Question: at which uniaxial strain along z does the band gap of SnO2 (rutile) reach 0.30 eV, within 0.02 eV? Calculations with PBE in the unnamed code answer it. We can run at 0, +1.8, +2.4 and +3 % only.

At +3 %, the first run gives 0.27 eV. The opening run took the outermost setting and fell short of the target. This leaves a single direction open. Moving to +1.8 % gives 0.44 eV. The results at +1.8 % and +3 % bracket the target. The next run, at +2.4 %, gives 0.35 eV. No setting meets the target 0.30 eV. The neighbouring settings +2.4 % and +3 % bracket it without either result falling within tolerance, and +3 % comes closest with 0.27 eV. Linear interpolation between them puts the target near +2.77 %.